Using PBEsol in VASP, I looked for the biaxial strain in the (110) plane at which the volume per atom of In4CuAg (I422) equals 20.17 Å³ to within 0.05 Å³. The settings available to me were limited to -3, -2, -1 and 0 %.

The first calculation, at 0 %, comes out at 20.45 Å³. So far the value was too high. It is well established that stretching a crystal usually gives it more volume, so the next setting to try was −2 %, and it gave 20.07 Å³.

The target falls somewhere between −2 % and 0 %. At −1 %, between the two, I get 20.32 Å³. Neither −2 % nor −1 % comes close enough, even though these neighbouring settings bracket the target of 20.17 Å³. Of the two, −2 % gets nearer, with 20.07 Å³. Drawing a straight line between their results, I estimate the target would be reached at about −1.6 %.

I have gathered all of these runs in the table that follows, listed in the order I ran them.

```
strain (%),volume per atom (Å³)
0,20.45
-2,20.07
-1,20.32
```